Finding a desired minimum optical phonon frequency among crystals of space group Pm-3

The goal is a minimum optical phonon frequency of 29.9 cm⁻¹, within 4.0 cm⁻¹. We test 11 crystals of space group Pm-3 one by one, using SevenNet-l3i5 in SevenNet 0.13.0. Earlier calculations give the volume per atom of each candidate:

| candidate | volume per atom (Å³) |
|---|---|
| V6NiSn | 14.0 |
| Cr6FeNi | 11.5 |
| Ta6FeNi | 16.8 |
| V6AlIn | 14.9 |
| Ta6AgAu | 18.1 |
| Ta6AuPd | 17.9 |
| Ta6AlSi | 17.2 |
| InW6Sn | 17.0 |
| V6NiGe | 13.2 |
| AlInMo6 | 16.1 |
| V6NiSi | 12.8 |

Earlier results for crystals of space group Pm-3 show that a larger volume per atom mostly goes with a lower minimum optical phonon frequency. This guides the choice. We start with Ta6AlSi. It gives 78.8 cm⁻¹. Too high, so a crystal with a larger volume per atom is tried: Ta6AgAu, at 18.1 Å³, which gives 28.3 cm⁻¹. The tolerance is met. The search is complete after two runs.